## Exercise: tuning the volume per atom of Co3Ag3Sn2 (Pmm2) through the biaxial strain in the (100) plane

Our target is a volume per atom of 16.03 Å³ for Co3Ag3Sn2 (Pmm2), with a tolerance of 0.03 Å³. The quantity to vary is the biaxial strain in the (100) plane. Calculations are done with PET-OMat-S in UPET 0.3.1. The allowed settings are -2, -1, 0, +1 and +2 %, and no others.

The first run is at 0 %. It gives 16.32 Å³. We have a value that is too high. It is known that stretching a crystal usually gives it more volume. That points the search toward -1 %. With -1 % we obtain 16.17 Å³.

The linear estimate is -1.9 %. Of the available settings, -2 % is nearest. It yields 16.01 Å³. That is close enough to 16.03 Å³. No further run is needed.